Which biaxial strain in the (001) plane gives CaS (rock salt) a density of 2.550 g/cm³ within 0.006 g/cm³? Calculations with PBE in Quantum ESPRESSO answer this. The accessible settings are limited to -1.5, -0.75, 0, +0.75 and +1.5 %.

We start at +1.5 % and obtain 2.516 g/cm³.

The value so far is too low. Since stretching a crystal usually lowers its density, the next run uses +0.75 %, which gives 2.546 g/cm³. That matches the target of 2.550 g/cm³ within the tolerance, and the search stops here.